## Finding the share of Cu replaced by Au that gives CoCu3 (Cmcm) the wanted distance to the site's neighbours

We look for the share of Cu replaced by Au at which CoCu3 (Cmcm) has a distance to the site's neighbours of 2.516 Å, within 0.005 Å, and run PBEsol calculations in the unnamed plane-wave code to find it. We can run the calculations only at 0, 4.17, 8.33 and 16.67 %.

Starting at 16.67 %, we obtain 2.613 Å. We begin at the edge of the range and get a value that is too high. This leaves one direction open, so we continue with 8.33 % and obtain 2.593 Å. The direction is right but the step falls short. A run at 4.17 % gives 2.589 Å. Since the last step helps but is too small, we go on to 0 % and obtain 2.516 Å. That is close enough to the target of 2.516 Å, and the search ends.